This section finds the biaxial strain in the (0001) plane that gives Mg2ZnO3 (P-3m1) a minimum direct gap of 3.36 eV, within 0.01 eV. All runs used LDA as implemented in VASP 6.6.1. Only -2, -1, 0, +1 and +2 % are available as settings for the runs.

At 0 %, the result is 3.43 eV. Too high. The next run, at +1 %, shows which way to go: it gives 3.36 eV. The result is close enough to 3.36 eV, so no further runs were needed.